I want the number of layers at which the band gap of As2Se3 (C2/m) reaches 0.667 eV, within 0.007 eV. I calculate it with PBE+rVV10L in VASP. The geometries come from an earlier PBE+D3(BJ) relaxation. The available settings are 1, 2, 3 and 4 layers, and nothing in between.

First run, at 2 layers: 0.754 eV. Too high, direction unknown. I try 1 layer and get 0.757 eV. The step went the wrong way. At 3 layers, on the other side, I get 0.666 eV. That meets the target of 0.667 eV, and I end the search.